The question here is which of 13 crystals of space group Imm2 has a transverse speed of sound of 1.62 km/s, within 0.20 km/s. The transverse speed of sound is calculated one candidate at a time with PBEsol in VASP 6.6.1.

For all candidates, the mean atomic mass is known in advance. The values are as follows.

```
candidate    mean atomic mass (u)
In2Se2S                     83.93
Mg4H3F5                     16.27
SiC                         20.05
B3PN2                       15.24
Al2Ga2InAs5                 68.28
Mg2Zn3O5                    32.47
GaInBN3                     39.56
LuScInN3                    62.79
Si7GeSn2                    50.66
Al2InAsP2                   50.94
Al2InP2N                    40.79
In2Se3                      93.31
Zn2HgSe2S                   86.89
```

In earlier results for crystals of space group Imm2, crystals with a higher mean atomic mass were mostly found to have a lower transverse speed of sound. This is taken into account when selecting the next candidate.

The search begins with Zn2HgSe2S. Its calculated transverse speed of sound is 1.95 km/s. This is too high, so a crystal with a higher mean atomic mass is next: In2Se3, whose mean atomic mass is 93.31 u. It gives 1.57 km/s. This is the crystal that was looked for, so the search ends here.